The pressure at which Zr4In2BO (P-3m1) reaches a set mean nearest-neighbour distance

The task is to find the pressure at which the mean nearest-neighbour distance of Zr4In2BO (P-3m1) reaches 2.471 Å, within 0.002 Å. Calculations with PET-OMAD-S in UPET 0.3.1 answer this. Calculations are available only at 0, 2, 4, 6 and 8 GPa.

A first calculation at 0 GPa yields 2.500 Å. A result that is too high calls for a change of setting. The change is chosen because pressure usually brings the atoms closer together. 2 GPa is taken next. It yields 2.487 Å. A linear estimate from the last two runs puts the target near 4.5 GPa. The closest setting that can be used is 4 GPa. The run there gives 2.475 Å. Further in the same direction lies 6 GPa. The run there gives 2.465 Å. The search ends without a match. The results for the adjacent settings 4 GPa and 6 GPa bracket the target of 2.471 Å. Both miss the tolerance. The nearer result is 2.475 Å, from 4 GPa. A straight line between them crosses the target at about 4.8 GPa.